Among 13 crystals that contain niobium, the one with a density of 6.5 g/cm³, within 0.1 g/cm³, is sought. Candidates are calculated one after another with PBEsol, using VASP. For each candidate, the mean atomic mass is known in advance. The values are:

```json
[
  {"candidate": "ZrNb3O8", "structure": "I-42m", "mean atomic mass (u)": 41.5},
  {"candidate": "TaNbTl2S5O", "structure": "Pmmm", "mean atomic mass (u)": 85.9},
  {"candidate": "BaZrNbPbO6", "structure": "Pmm2", "mean atomic mass (u)": 62.5},
  {"candidate": "TiNbCu2", "structure": "Pmmm", "mean atomic mass (u)": 67.0},
  {"candidate": "NbCr5C6", "structure": "Pmmm", "mean atomic mass (u)": 35.4},
  {"candidate": "Ti3NbMo4", "structure": "P4/mmm", "mean atomic mass (u)": 77.5},
  {"candidate": "Sr2LaNbO6", "structure": "I4/m", "mean atomic mass (u)": 50.3},
  {"candidate": "Ta2NbRuO8", "structure": "Cmmm", "mean atomic mass (u)": 57.0},
  {"candidate": "NbSnS2", "structure": "P6_3/mmc", "mean atomic mass (u)": 68.9},
  {"candidate": "ScNbO4", "structure": "P-4m2", "mean atomic mass (u)": 33.6},
  {"candidate": "Hf2TaNbC4", "structure": "C2/m", "mean atomic mass (u)": 84.9},
  {"candidate": "NbVO4", "structure": "C2/c", "mean atomic mass (u)": 34.6},
  {"candidate": "BaSr2Nb2O8", "structure": "R3m", "mean atomic mass (u)": 48.2}
]
```

Previous results for crystals that contain niobium show mean atomic mass and density rising together in most cases, those with a higher mean atomic mass having a higher density. This was used to direct the search. Starting with Hf2TaNbC4, the calculated value is 12.2 g/cm³. The result lies above the target, so ScNbO4, whose mean atomic mass is lower at 33.6 u, is calculated next. It yields 5.4 g/cm³. A straight line through the last two results puts the target at a mean atomic mass of about 41.9 u. Of the remaining candidates, ZrNb3O8 comes nearest, with 41.5 u, and gives 6.5 g/cm³. Its value lies within the tolerance, and it is thus the crystal sought.